Reaching a target density in KZnP (P6_3/mmc) by varying the biaxial strain in the (0001) plane

We want the biaxial strain in the (0001) plane at which KZnP (P6_3/mmc) has a density of 2.99 g/cm³. A deviation of up to 0.01 g/cm³ is acceptable. The calculations use PBE in Quantum ESPRESSO. Only the settings -1, 0, +1 and +2 % are open to us.

The starting point is 0 %. There the value is 3.03 g/cm³. At this point the value is too high. A known fact helps here: stretching a crystal usually lowers its density. It points the search toward +1 %. The value for +1 % is 2.99 g/cm³. This falls within the tolerance. No further runs are needed.